Using LDA in CP2K 2026.2, we calculate the minimum direct gap of 14 crystals of space group R3m one by one until a value of 1.244 eV, within 0.100 eV, turns up. These calculations start from structures that had already been relaxed with PBEsol.

For each candidate, the mean atomic mass is known in advance:

\begin{tabular}{lr}
\hline
candidate & mean atomic mass (u) \\
\hline
Ga3AlAs4 & 66.98 \\
InGaZnO4 & 44.85 \\
Zn3Hg2S5 & 75.76 \\
Zn3Pb2SeS4 & 81.78 \\
Zn4CdS5 & 53.42 \\
Y2Sc2InN5 & 45.26 \\
Ca3SbPO8 & 30.84 \\
Si3SnO8 & 27.58 \\
Zn3AlInO6 & 39.45 \\
Ca3BiPO8 & 37.55 \\
CuAsS2 & 50.65 \\
Ca3AsPO8 & 27.24 \\
MgZn3HgS5 & 58.13 \\
Y5Ga2N7 & 48.72 \\
\hline
\end{tabular}

For crystals of space group R3m, earlier results show that the minimum direct gap is mostly smaller where the mean atomic mass is higher. We let this guide the search.

The first candidate is Zn3Hg2S5, with a minimum direct gap of 0.191 eV. The result is below the target, which points to a crystal with a lower mean atomic mass. For MgZn3HgS5, with a mean atomic mass of 58.13 u, the value obtained is 0.784 eV. From the last two results, a linear estimate places the target at a mean atomic mass of about 44.45 u. Among the candidates left, InGaZnO4 with 44.85 u is nearest. It gives 1.094 eV. A linear estimate based on the last two results gives a mean atomic mass of about 38.42 u. The closest remaining candidate, Ca3BiPO8 with 37.55 u, gives 1.529 eV. Following a straight line through the last two points, we look for a mean atomic mass near 42.33 u. That leads to Zn3AlInO6 (39.45 u), with a result of 1.269 eV. This crystal meets the target, and the search ends after five runs.